A search among crystals that contain scandium for a target effective electron mass

The aim is to identify which of 12 crystals that contain scandium has an effective electron mass of 0.431 mₑ, to within 0.030 mₑ. The effective electron mass is calculated with PBE in Quantum ESPRESSO 7.5, one candidate at a time. Values of the band gap, obtained in earlier calculations, are available for all candidates and are given below.

| candidate | band gap (eV) |
|---|---|
| ScInSi2O7 (C2) | 3.494 |
| LuScO3 (P3m1) | 3.682 |
| Sc2SO2 (I4/mmm) | 1.744 |
| Sc2GaIn3N6 (Cm) | 0.680 |
| YScAl2N4 (Pm) | 2.302 |
| ScInN2 (Cm) | 1.457 |
| Sc2AlGa3In2O12 (R3) | 2.824 |
| ScInO3 (R-3) | 3.103 |
| MgSc3HfIn3O12 (C2) | 2.507 |
| ScZn2Al3O8 (Cm) | 2.818 |
| Sc7InN8 (C2/m) | 0.478 |
| YScAl2O6 (P-3m1) | 3.830 |

For crystals that contain scandium, previous results suggest that the band gap and the effective electron mass tend to rise together: those with a larger band gap mostly have a larger effective electron mass. This serves as a guide in the present search. The search begins with ScZn2Al3O8, for which the calculation gives 0.368 mₑ. The result is below the target, which points to a crystal with a larger band gap. For Sc2AlGa3In2O12, with a band gap of 2.824 eV, the value obtained is 0.304 mₑ. This departs from the rule of thumb: the result for Sc2AlGa3In2O12 lies further from the target, so factors other than the band gap must also play a part. To raise the result, a candidate with a larger band gap is selected, namely ScInO3 (3.103 eV). It yields 0.439 mₑ. This crystal is therefore the one that was sought, and the search ends after three runs.